**Search for a target minimum direct gap in a set of crystals of space group Pmn2_1 that contain phosphorus**

The aim is to find, among 9 crystals of space group Pmn2_1 that contain phosphorus, a crystal whose minimum direct gap is 2.31 eV to within 0.04 eV. Candidates are calculated one after another using HSE06@PBE in GPAW 26.7.0. The structures used here are those obtained from an earlier relaxation with PBEsol.

Known values of mean atomic mass for the candidates are listed in the following table.

| candidate | mean atomic mass (u) |
|---|---|
| GaInAsP | 72.61 |
| InBAsP | 57.88 |
| Ga3As2P | 65.00 |
| AlInAsP | 61.92 |
| In2PBr | 85.13 |
| Ga2AsP | 61.34 |
| GaAlP2 | 39.66 |
| AlInP2 | 50.94 |
| Ag3PS4 | 60.35 |

Previous calculations on crystals of space group Pmn2_1 that contain phosphorus show that a smaller minimum direct gap is mostly found together with a higher mean atomic mass. The next candidate is chosen with this in mind.

The search starts with GaInAsP, and the result is 1.25 eV.

The last value being too low, AlInP2 follows, with a lower mean atomic mass of 50.94 u. It returns 2.29 eV.

With this result inside the tolerance, the crystal is identified and the search stops.